**TiC (rock salt): setting the mean nearest-neighbour distance by pressure**

For TiC (rock salt), we search for the pressure that gives a mean nearest-neighbour distance of 2.158 Å, with a tolerance of 0.001 Å. The calculations use PET-MAD-S 1.6 in UPET. You can pick from 0, 2.5, 5 and 10 GPa, and no other settings are possible for the runs.

The first setting is 0 GPa, which gives 2.172 Å. A value that is too high has to be corrected, and because pressure usually brings the atoms closer together, the correction means going to 2.5 GPa. That run gives 2.165 Å. A straight line through the last two runs reaches the target at about 5.0 GPa. The nearest setting available is 5 GPa, which gives 2.158 Å. That falls within the tolerance, so the search is finished.